Target: product of resistivity and mean free path of ScAl3 (Cu3Au type) equal to 13.05 ×10⁻¹⁶ Ω m² (tolerance 0.04 ×10⁻¹⁶ Ω m²). Varied: pressure. Method: PBEsol, the unnamed code. Calculations are available only at 0, 2.5, 5 and 10 GPa.

The search starts at 5 GPa, which gives 12.77 ×10⁻¹⁶ Ω m².

This is too low. A single run does not show which direction raises the value, so a second run is made at 0 GPa. It gives 13.13 ×10⁻¹⁶ Ω m².

The target lies between the results at 0 GPa and 5 GPa. The next run, at 2.5 GPa, gives 12.94 ×10⁻¹⁶ Ω m².

Result: no setting within the tolerance. Neighbouring settings 0 GPa and 2.5 GPa give values on either side of 13.05 ×10⁻¹⁶ Ω m². The nearer one is 0 GPa, at 13.13 ×10⁻¹⁶ Ω m². Interpolating linearly, 13.05 ×10⁻¹⁶ Ω m² would be reached at about 1.1 GPa.